Using PET-MAD-S 1.6 in UPET, I vary the strain along [001] under uniaxial stress until the mean nearest-neighbour distance of Cs2MgH2F2 (I4/mmm) is 2.2800 Å to within 0.0006 Å. Runs are possible at -3, -1.5, 0, +1.5 and +3 % and at no other setting.

Run 1 at 0 %: 2.2894 Å.

Result is too high. From physics, stretching a crystal usually moves its atoms apart. Next I ran −1.5 %, and it gave 2.2873 Å.

Still short of the target after a step the right way. I tried −3 %, further on: 2.2798 Å.

That matches 2.2800 Å within tolerance. Done.

Interpolated between the runs, the setting for exactly 2.2800 Å is about −2.96 %.